The question is which of 9 crystals that contain molybdenum has a maximum zone-centre phonon frequency without LO shift of 446.2 cm⁻¹, within 20.0 cm⁻¹. I calculated the maximum zone-centre phonon frequency without LO shift one candidate at a time with r2SCAN in VASP 6.6.1.

From earlier calculations I already had the mean nearest-neighbour distance of each candidate:

```json
[
  {"candidate": "ReMoO6", "structure": "P4mm", "mean nearest-neighbour distance (Å)": 1.82},
  {"candidate": "TaMo", "structure": "CsCl type", "mean nearest-neighbour distance (Å)": 2.79},
  {"candidate": "MoP", "structure": "I4_1md", "mean nearest-neighbour distance (Å)": 2.45},
  {"candidate": "GaMoO4", "structure": "Cmmm", "mean nearest-neighbour distance (Å)": 1.93},
  {"candidate": "TiMo", "structure": "Cmmm", "mean nearest-neighbour distance (Å)": 2.66},
  {"candidate": "Al2Mo", "structure": "I4/mmm", "mean nearest-neighbour distance (Å)": 2.68},
  {"candidate": "TaMo", "structure": "Cmmm", "mean nearest-neighbour distance (Å)": 2.75},
  {"candidate": "MoSiC2", "structure": "P-4m2", "mean nearest-neighbour distance (Å)": 1.94},
  {"candidate": "CoMo", "structure": "Pmma", "mean nearest-neighbour distance (Å)": 2.57}
]
```

I chose the next candidate using a trend from earlier results: for crystals that contain molybdenum, a larger mean nearest-neighbour distance mostly means a lower maximum zone-centre phonon frequency without LO shift. I began with CoMo. Its maximum zone-centre phonon frequency without LO shift comes out at 258.8 cm⁻¹. The value is too low, so MoP is tried next for its smaller mean nearest-neighbour distance of 2.45 Å. It gives 440.0 cm⁻¹. This crystal is the one I was searching for.